**Searching crystals of space group R3m for a chosen elastic constant C12**

Among 9 crystals of space group R3m, we looked for a crystal whose elastic constant C12 came to 39.6 GPa, to within 3.0 GPa, running PBE in VASP for one candidate at a time. From earlier calculations we already had the mean nearest-neighbour distance of each candidate, listed below.

| candidate | mean nearest-neighbour distance (Å) |
|---|---|
| RbScPBr | 2.89 |
| Al3In2As3P2 | 2.48 |
| TiVC | 2.05 |
| Al7As5P2 | 2.44 |
| Al4InSb5 | 2.71 |
| HfZnP2 | 2.44 |
| KScPBr | 2.85 |
| CuSbSO | 2.27 |
| NaScPBr | 2.75 |

Earlier results for crystals of space group R3m showed that those with a larger mean nearest-neighbour distance mostly had a lower elastic constant C12. We used that to guide the choice.

The first candidate was HfZnP2, and its elastic constant C12 came out as 52.6 GPa.

Since the result was above the target, we moved to a larger mean nearest-neighbour distance and took Al4InSb5 (2.71 Å), which gave 28.7 GPa.

It was too low, so we went for a crystal with a smaller mean nearest-neighbour distance. That was Al3In2As3P2, at 2.48 Å, and it came out at 39.8 GPa.

That result met the target, and we were done after three runs.